Calculations with LDA in GPAW 26.7.0 with local orbitals are used, one candidate at a time, to find which of 11 crystals of three elements has a density of states near the Fermi level of 0.43 states/eV per atom to within 0.02 states/eV per atom. Prior to the calculations reported here, each structure was relaxed with r2SCAN+rVV10.

Each candidate's mean atomic mass is known in advance, as the following table shows.

```
candidate  structure  mean atomic mass (u)
CoPSe3           R-3                  65.4
Ge2PbC          P3m1                  91.1
Ga2Ge2S5       P-3m1                  49.4
ReWTe4         P-6m2                 146.7
Al2Ge2S5       P-3m1                  39.9
CdCuO2        P4/nmm                  52.0
MgPbS2         P-6m2                  73.9
Ge2SnC          P3m1                  69.0
Ga2PN           Amm2                  46.1
Cd2TeSe       P4/nmm                 107.8
SiGe2C          P3m1                  46.3
```

Earlier results for crystals of three elements show that those with a higher mean atomic mass mostly have a higher density of states near the Fermi level. This guides the choice among the candidates.

1. Starting with CdCuO2, the calculation gives 0.33 states/eV per atom.
2. Too low a result points to a higher mean atomic mass, and Ge2SnC, at 69.0 u, is calculated next, yielding 0.43 states/eV per atom.

With this result inside the tolerance, the search among crystals ends after two runs.